**Reaching a chosen lattice parameter c in Ba2SrTi3O9 (Cmmm) by adjusting the pressure**

The target is a lattice parameter c of 3.9302 Å (within 0.0050 Å) for Ba2SrTi3O9 (Cmmm). Calculations with rigid-ion Morse in LAMMPS 22 Jul 2025 locate the required pressure. We considered exclusively the values 0, 4, 8, 12 and 16 GPa.

We start at 0 GPa and obtain 3.9734 Å. Physical reasoning sets the next step: pressure usually shortens the lattice parameters. As the value is too high, the search continues at 4 GPa and obtains 3.9430 Å. Further along, at 8 GPa, the result is 3.9158 Å. No setting meets the tolerance. The target of 3.9302 Å lies between the results for the neighbouring settings 4 GPa and 8 GPa, yet neither is close enough. The closest is 4 GPa, with 3.9430 Å. A straight line between the two results reaches the target at about 5.9 GPa.